The task is to identify which of 15 crystals that contain tin has a mean nearest-neighbour distance of 3.003 Å within 0.040 Å. Candidates are calculated one after another with r2SCAN, using VASP 6.6.1. The mean atomic mass of each candidate is already known and is listed in the following table.

```
candidate    structure  mean atomic mass (u)
SnO2          I4_1/amd                    50
TaSn2BiO6          R-3                    72
NaSn3       Cu3Au type                    95
SnSe2             Pbcn                    92
Al3Sn           I4/mmm                    50
SiGe3Sn4            Cm                    90
CuSn         NiAs type                    91
Sc2SnTe          I-42d                    84
Ag2HgSnS4         Ama2                    83
SiSnPbC             Pm                    92
InCuAg4Sn2          Pm                   106
KLiSnN2          P-4m2                    39
Ge2SnPb             Cm                   118
IrSn2         fluorite                   143
AgSn2           P6/mmm                   115
```

For crystals that contain tin, a higher mean atomic mass has been found in earlier results to go mostly with a larger mean nearest-neighbour distance, and the selection was guided accordingly. For CuSn, the first candidate, the mean nearest-neighbour distance is calculated to be 2.603 Å. As the value falls short of the target, a candidate with a higher mean atomic mass is chosen, namely AgSn2 (115 u), which yields 3.028 Å. As this value lies within the tolerance of the target, the search among the crystals was concluded with this candidate.